Our aim is to find the biaxial strain in the (10-10) plane at which LiPd (WC type) has a density of 6.85 g/cm³, within 0.02 g/cm³. To this end we carry out a series of PET-OMAD-S calculations in UPET. The only settings at which we can run the calculation are -1.5, 0, +1.5 and +3 %.

The first run, at 0 %, gives 6.98 g/cm³.

To correct a value that is too high, we use the fact that stretching a crystal usually lowers its density. It points to +3 % as the next setting, for which we find 6.72 g/cm³.

If we draw a straight line through the last two results, it meets the target at roughly +1.5 %. We therefore run at +1.5 %, the closest setting available, and obtain 6.84 g/cm³.

The result therefore lies close enough to the target of 6.85 g/cm³, and we stop after three runs.